At which biaxial strain in the (0001) plane does the density of WMoSe4 (P-6m2) reach 8.03 g/cm³, within 0.02 g/cm³? We answer this with PBE+D3(BJ) calculations in GPAW. Calculations are available only at 0, +1.2, +2.4 and +3.6 %.

A first calculation at 0 % yields 8.35 g/cm³. The result so far is too high. Given that stretching a crystal usually lowers its density, +2.4 % is run next and yields 8.04 g/cm³. This is within tolerance, and the search ends.